## Which strain along [111] under uniaxial stress brings YPtBi (half-Heusler) to the wanted transverse strain

To find the strain along [111] under uniaxial stress at which the transverse strain of YPtBi (half-Heusler) comes to -0.32 % (within 0.06 %), I did a series of PBE calculations with VASP 6.6.1. The setup allows runs at -2, -1, +1 and +2 %, but not at any other setting.

First I tried -1 % and got 0.31 %. With the current value too high, and given that a crystal that is stretched in one direction usually shrinks across it, the sensible next step was +1 %. It produced -0.30 %. This lands close enough to the target of -0.32 %, and the search ended after two runs.